Among 9 crystals with the wurtzite structure, one with a minimum direct gap of 1.272 eV, within 0.100 eV, was sought. Candidates were calculated one after another with PBEsol+D3(BJ), using PySCF. The calculations used structures previously relaxed with PBEsol. Each candidate's mean atomic mass had been known before the search and is given here.

| candidate | mean atomic mass (u) |
|---|---|
| GeC | 42.3 |
| ZnSe | 72.2 |
| ZnO | 40.7 |
| InP | 72.9 |
| AlN | 20.5 |
| AlP | 29.0 |
| ZnS | 48.7 |
| ZnTe | 96.5 |
| LiF | 13.0 |

The search was guided by a trend seen earlier for crystals with the wurtzite structure: where the mean atomic mass was higher, the minimum direct gap was mostly smaller. The first candidate was AlN, whose minimum direct gap came out as 4.189 eV. Too high. The search moved to a higher mean atomic mass and chose ZnS, at 48.7 u, which gave 2.087 eV. To bring the value down, ZnSe was calculated next, its mean atomic mass being 72.2 u and thus higher. The result was 1.219 eV. The crystal therefore met the requirement, and the search stopped here.